Which of 12 crystals that contain oxygen has a band gap of 2.73 eV, within 0.10 eV? Candidates are calculated one by one with HSE06 in VASP. The crystal structures used here had been relaxed with PBE+D3(BJ). Known mean atomic mass for each candidate:

\begin{tabular}{lr}
\hline
candidate & mean atomic mass (u) \\
\hline
AuBiH4O4 (P2/m) & 47.40 \\
ScGaO3 (P3m1) & 32.54 \\
TiPb9O11 (P4) & 99.46 \\
CdH2O2 (P3m1) & 29.28 \\
ZnSn3O4 (P4mm) & 60.69 \\
SrO (P4/nmm) & 51.81 \\
HfSnO4 (P-3m1) & 60.20 \\
CdO (zinc blende) & 64.20 \\
Ge2CO2 (I-4m2) & 37.85 \\
Hg6Si2O7 (C2/m) & 91.45 \\
Bi4TeSe4O (Cm) & 129.54 \\
MgSn3O4 (Pmm2) & 55.55 \\
\hline
\end{tabular}

Among crystals that contain oxygen, earlier results link a higher mean atomic mass to a smaller band gap in most cases. The search uses this to pick the next candidate.

Starting with CdO, the band gap comes out as 1.00 eV. The result is below target, so CdH2O2, with a lower mean atomic mass of 29.28 u, is next. It gives 2.74 eV. The result is close enough to 2.73 eV, so this crystal is the one. Search finished.